Which thickness of a film with (0001) faces gives TiZnO3 (R-3) an electron affinity of 3.170 eV, within 0.005 eV? Runs with PBE in VASP 6.6.1 settle the question. Calculations are available only at the following settings: 4.7, 9.4, 14.1 and 18.8 Å.

The run at 18.8 Å comes first and gives 3.265 eV.

A value that is too high at an extreme setting leaves one direction open. The search moves to 9.4 Å, which gives 3.227 eV.

Still short of the target, the next run goes further, to 4.7 Å, and yields 3.171 eV.

The value falls inside the tolerance around the target, 3.170 eV, and the search ends.